# Setting the isotopically pure lattice thermal conductivity at 300 K of AlN (wurtzite) through the choice of biaxial strain in the (10-10) plane

The aim is the biaxial strain in the (10-10) plane that brings the isotopically pure lattice thermal conductivity at 300 K of AlN (wurtzite) to 362.1 W/(m K), within 1.0 W/(m K). Calculations with PET-OMat-S+D3(BJ) in UPET answer this. Calculations are available only at -3.6, -2.4, -1.2 and 0 %.

The calculation at 0 % comes first and gives 317.4 W/(m K). The first run used an extreme setting and gave a value below the target, so only settings on one side remain. The next is -2.4 %, which gives 362.0 W/(m K). This lies within tolerance, so the search stops after two runs.